# Matching a wanted maximum zone-centre phonon frequency without LO shift within crystals that contain tin

I searched 11 crystals that contain tin for a maximum zone-centre phonon frequency without LO shift of 260.7 cm⁻¹, allowing 20.0 cm⁻¹ either way, calculating one candidate at a time with MACE-MPA-0 in MACE 0.3.16.

For reference, this table shows the volume per atom of each candidate from earlier calculations.

```
candidate    structure  volume per atom (Å³)
CdSnP2             R3m                  26.5
HfRuSn2O6         C2/m                  13.2
SrSc2SnO6          R32                  13.4
AlInSn2O6           R3                  12.8
NiAu2Sn        Heusler                  17.3
K2SnPbCl6       P4/mmm                  35.8
Mn2CdFe4Sn        R-3m                  13.9
SnCO4           P4/nbm                   9.3
GeSnPb7C7         P3m1                  20.0
Si4SnC              Cm                  19.8
Co2Cu3AgSn2        R3m                  14.7
```

The choice of candidates follows earlier results for crystals that contain tin: there, those whose volume per atom is larger mostly have a maximum zone-centre phonon frequency without LO shift that is lower.

For the first candidate, Si4SnC, I obtained 706.1 cm⁻¹. To bring the value down, I turned to a crystal with a larger volume per atom. That was K2SnPbCl6, at 35.8 Å³, which gave 258.0 cm⁻¹. With this result within the tolerance, the search is over after two runs, and this is the crystal I was after.